Which of 11 films that contain arsenic has an electron affinity of 3.565 eV, to within 0.060 eV? We calculate the electron affinity with PBE+D3 in SIESTA, one candidate at a time. The atomic positions and cell shapes come from an earlier relaxation with PBE.

Below is the band gap of each candidate, taken from earlier calculations.

| candidate | crystal structure | film | band gap (eV) |
|---|---|---|---|
| Mg2As2O7(110) | C2/m | 15.5 Å | 3.140 |
| Al2In3SbAs4(11-20) | R3m | 4.3 Å | 1.704 |
| AlInAs2(11-20) | R3m | 4.2 Å | 1.859 |
| AlGaInAs3(010) | Cm | 4.2 Å | 1.859 |
| Al3As2P(11-20) | P3m1 | 6.0 Å | 0.305 |
| Na2LiGaAs2(110) | Cmce | 4.6 Å | 0.863 |
| Al4BiSbAs2(11-20) | R3m | 10.7 Å | 0.377 |
| Ga5As3P2(11-20) | R3m | 6.0 Å | 0.431 |
| Al2AsP(11-20) | R3m | 4.0 Å | 2.148 |
| Al5As4P(11-20) | R3m | 6.0 Å | 0.315 |
| AlGa3Sb2As2(11-20) | P3m1 | 4.2 Å | 1.639 |

A useful guide comes from earlier results for films that contain arsenic. Those with a larger band gap mostly have a smaller electron affinity, so we pick candidates with this in mind.

Our first candidate, Al2In3SbAs4(11-20), has an electron affinity of 3.473 eV. We fall short of the target, so the next candidate is AlGa3Sb2As2(11-20), with a smaller band gap of 1.639 eV. Its result is 3.523 eV. This is the crystal we were looking for, and the search ends here after two runs.